Sc2GaInO6 (R3), minimum direct gap. Want 3.830 eV, within 0.010 eV. Will scan biaxial strain in the (11-20) plane. PBE calculations in CP2K 2026.2. Geometry came from an earlier relaxation with PBEsol, not with the method used here. The available settings are -2, -1, 0, +1 and +2 %. Nothing in between can be run.

Run 1, at 0 %, gives 3.926 eV.
Too high. One run does not show which way to go. Second run at +2 %: 3.733 eV.
By a straight line through the last two points, the target lies at about +1.0 %. The run at +1 %, the closest setting available, gives 3.835 eV.
The result is within the tolerance. The search is finished after three runs.

Full list of runs, in sequence:

| strain (%) | minimum direct gap (eV) |
|---|---|
| 0 | 3.926 |
| 2 | 3.733 |
| 1 | 3.835 |